We look for the biaxial strain in the (001) plane at which BaTiO3 (Amm2) has a mean nearest-neighbour distance of 2.0697 Å. A deviation of up to 0.0004 Å is accepted. The calculations use PBEsol in VASP. The only settings that can be computed are -2.4, -1.6, -0.8 and 0 %.

The first run is at 0 %. It gives 2.0705 Å.

The last value was too high. It is known that stretching a crystal usually moves its atoms apart. We therefore try -1.6 %. With this setting the result is 2.0639 Å.

Between -1.6 % and 0 % the value crosses the target. The next setting, -0.8 %, lies in that range. It yields 2.0696 Å.

That meets the target of 2.0697 Å. No further runs are needed.

If we interpolate between the runs, exactly 2.0697 Å corresponds to about -0.711 %.